Here I determine the share of Ga replaced by B at which GaN (zinc blende) reaches a mean nearest-neighbour distance of 1.651 Å, within 0.020 Å, by calculation with PBEsol in Quantum ESPRESSO 7.5. The settings available to me are 0, 25, 50, 75 and 100 %, and nothing in between.

Starting at 50 %, I get 1.703 Å. Too high. I need a second run to see which way to move, and at 100 % I obtain 1.562 Å. A linear estimate from the last two runs puts the target at about 68 %. I use the nearest setting, 75 %, and obtain 1.647 Å. That is close enough to the target of 1.651 Å, and I stop.

The table below lists every run I made, in the order I made them.

\begin{tabular}{lr}
\hline
share replaced (\%) & mean nearest-neighbour distance (Å) \\
\hline
50 & 1.703 \\
100 & 1.562 \\
75 & 1.647 \\
\hline
\end{tabular}